**Picking a crystal by its density: a look at crystals of two elements**

Among 11 crystals of two elements, we calculate the density of one candidate at a time with optB88-vdW in VASP 6.6.1, looking for one within 0.300 g/cm³ of 2.650 g/cm³. Each candidate's mean atomic mass is known in advance, as the table shows:

| candidate | structure | mean atomic mass (u) |
|---|---|---|
| Sn7C | P-43m | 105 |
| PbO | P4/nmm | 112 |
| W2Mo | I4/mmm | 155 |
| Ga2O3 | C2/m | 37 |
| MoPb2 | P6_222 | 170 |
| LuGa3 | Cu3Au type | 96 |
| ScAg | CsCl type | 76 |
| Li3As | Fm-3m | 24 |
| ZrZn2 | cubic Laves | 74 |
| GeSe2 | Ibam | 77 |
| Ta2O5 | I4/mmm | 63 |

For crystals of two elements, earlier results show that mean atomic mass and density tend to rise together: a higher mean atomic mass mostly means a higher density. We use this to pick the next candidate.

First up is ScAg, and its density is 6.375 g/cm³. That is too high, so the next pick has a lower mean atomic mass: Ga2O3, at 37 u. It gives 5.740 g/cm³. The value lies above the target. A crystal with a lower mean atomic mass should help, so Li3As (24 u) is next, giving 2.772 g/cm³. So this is the crystal we set out to find, and it took three runs to get there.